**The strain along [010] under uniaxial stress at which CaLa2TiO6 (P2_1/c) reaches a target transverse strain**

This section describes how I searched for the strain along [010] under uniaxial stress at which the transverse strain of CaLa2TiO6 (P2_1/c) equals −0.253 % within 0.050 %, with calculations at the MACE-MPA-0 level in MACE. Only -1.5, -0.75, +0.75 and +1.5 % can be used as settings.

Starting at +1.5 %, I obtain −0.488 %.

At this point the result was too low. It is known that a crystal that is stretched in one direction usually shrinks across it, so the next run used +0.75 % and gave −0.248 %. That is close enough to the target of −0.253 %, and no further runs were needed.